For NaCoO2 (R-3m), what strain along [0001] under uniaxial stress gives a minimum optical phonon frequency of 227.09 cm⁻¹ within 1.00 cm⁻¹? Calculations with PBEsol, done in VASP, will tell us. Keep in mind that the search is limited to the settings -4.5, -3, -1.5 and 0 %, because runs can only be carried out at these.

To start, we try -3 %, which gives 216.88 cm⁻¹. The value is too low so far. Since one result says nothing about the direction, we try a second setting, -1.5 %, and obtain 207.32 cm⁻¹. Assuming the result changes linearly through the last two runs, the target lies at about -4.6 %. Using the nearest possible setting, -4.5 %, we obtain 226.52 cm⁻¹. That is close enough to the target of 227.09 cm⁻¹, and no further runs were needed. In total the search took three runs.